The band gap of sheets that contain hafnium: a search for a set value

We look for a band gap of 0.87 eV, within 0.08 eV, among 13 sheets that contain hafnium. Each candidate is calculated separately. The method is LDA, the program Quantum ESPRESSO 7.5.

Earlier calculations give the mean nearest-neighbour distance of each candidate. The table below lists them.

| candidate | form | mean nearest-neighbour distance (Å) |
|---|---|---|
| ZrHfI2N2 | single layer | 2.4269 |
| HfSnSe2S2 | single layer | 2.5785 |
| Hf2ReSe3S3 | single layer | 2.4420 |
| ZrHfN2Cl2 | single layer | 2.2992 |
| ZrHfBr2N2 | single layer | 2.3528 |
| Hf2Se3S | single layer | 2.5879 |
| HfTe2 | single layer | 2.8400 |
| Hf4Se5S3 | single layer | 2.5631 |
| ZrHfS6 | single layer | 2.3236 |
| HfS2 | turned 180°, S over S | 2.5048 |
| ZrHfSe10 | single layer | 2.5333 |
| HfSe2 | single layer | 2.6409 |
| HfO2 | 2 layers | 2.0776 |

Earlier results for sheets that contain hafnium show a pattern. Those with a larger mean nearest-neighbour distance mostly have a smaller band gap. We use this to choose the next candidate. The first candidate is ZrHfSe10. Its band gap comes out as 0.00 eV. Too low. We need a smaller mean nearest-neighbour distance, so we take Hf2ReSe3S3 (2.4420 Å). It gives 0.00 eV. This is too low. So we pick a crystal with a smaller mean nearest-neighbour distance: ZrHfS6, with 2.3236 Å. It gives 0.84 eV. It is within the tolerance, so the search ends with this crystal.